This part looks for a crystal among 12 crystals that contain chromium whose longitudinal speed of sound is 4.974 km/s, with a tolerance of 0.200 km/s. Candidates are calculated one after the other with PET-OMat-S, using UPET 0.3.1. The mean atomic mass of each candidate is already known and is listed in the table below.

| candidate | structure | mean atomic mass (u) |
|---|---|---|
| CrNiAs2 | P-3m1 | 65.13 |
| VCrTe3 | R-3 | 97.15 |
| Ti2NbVCr2N6 | P3m1 | 35.63 |
| Ta3Cr3N4 | P4mm | 75.49 |
| CrGeTe2 | P-3m1 | 94.96 |
| HfCrAs4 | Cm | 88.36 |
| HfTi5Cr2N8 | I4/mmm | 39.62 |
| Cr5NiTe6 | P-3m1 | 90.36 |
| Mn2CrCo | Pmm2 | 55.20 |
| Nb2CrN3 | P-6m2 | 46.64 |
| TaV2CrC4 | C2/m | 47.86 |
| CrMo3N4 | P2/m | 49.48 |

Earlier results for crystals that contain chromium show that those with a higher mean atomic mass mostly have a lower value of the longitudinal speed of sound. This was used to guide the choice of candidates.

The first calculation is for Ta3Cr3N4 and gives 6.342 km/s. Since the result is above the target, a crystal with a higher mean atomic mass is chosen next. This is Cr5NiTe6, whose mean atomic mass is 90.36 u, and it gives 3.472 km/s. The last two results give a straight line. The target lies at a mean atomic mass of about 82.58 u. Of the candidates left, HfCrAs4 is closest (88.36 u). It gives 4.917 km/s. This result is close enough to the target of 4.974 km/s, so the search ends with this crystal after three runs.